Question: at which number of layers does the electron affinity of AlHO2 (Cmc2_1) reach 0.696 eV, within 0.001 eV? Answered by calculations with r2SCAN+D3(BJ) in VASP. Only the following settings are open for runs: 1, 2, 3 and 5 layers.

Starting at 1 layer, the result is 0.860 eV. The starting setting was the end of the available range, and its value was too high. The search can move in one direction only. Next: 3 layers, giving 0.695 eV. The target was 0.696 eV, and this result is within tolerance. Done.